**Finding the biaxial strain in the (001) plane that gives Ge3Sn2Se4S (Cm) a chosen volume per atom**

We asked at which biaxial strain in the (001) plane the volume per atom of Ge3Sn2Se4S (Cm) reaches 25.214 Å³, to within 0.030 Å³, and answered this with PET-OMat-S calculations in UPET 0.3.1. Only the settings -1, -0.5, 0, +0.5 and +1 % are accessible in these calculations.

Starting at +0.5 %, we obtain 25.366 Å³. At this point the value is too high. It is known that stretching a crystal usually gives it more volume. Following this, we chose 0 %, which gives 25.209 Å³. The result falls within the tolerance, which completes the search after two runs. An interpolation between the runs places the exact target of 25.214 Å³ at about +0.016 %.